Find which of 9 crystals of four elements has a minimum direct gap within 0.1 eV of 0.9 eV. Each candidate is calculated in turn, using r2SCAN+D3(BJ) in VASP. We begin with the mean nearest-neighbour distance of each candidate, known from earlier calculations.

```
candidate            mean nearest-neighbour distance (Å)
Cs2CdCl2F2 (P4/mmm)                               2.6314
BeCd5Se3S3 (P3m1)                                 2.4690
WMoTeS3 (Pm)                                      2.4485
Mo4Te2SeS5 (Cm)                                   2.4613
Al2GaInP4 (P3m1)                                  2.3776
CuBiSeCl2 (Cmcm)                                  2.6124
BiSb3Te5Se (Cm)                                   2.9434
GeSnTeSe (P-6m2)                                  2.7299
Al6Te2Se3S (Cm)                                   2.4486
```

Among crystals of four elements, a larger mean nearest-neighbour distance has mostly gone with a smaller minimum direct gap in earlier results, and we use this to choose. First, Mo4Te2SeS5: 1.1 eV. The result is too high, so a crystal with a larger mean nearest-neighbour distance comes next: BeCd5Se3S3, with a mean nearest-neighbour distance of 2.4690 Å. It gives 1.3 eV. Contrary to the rule of thumb, BeCd5Se3S3 took the result further from the target. The mean nearest-neighbour distance alone does not decide the matter, and we go on. Since the value exceeds the target, we choose a larger mean nearest-neighbour distance: CuBiSeCl2 (2.6124 Å), which gives 0.9 eV. The result agrees with the target of 0.9 eV within the tolerance, so this is the crystal sought.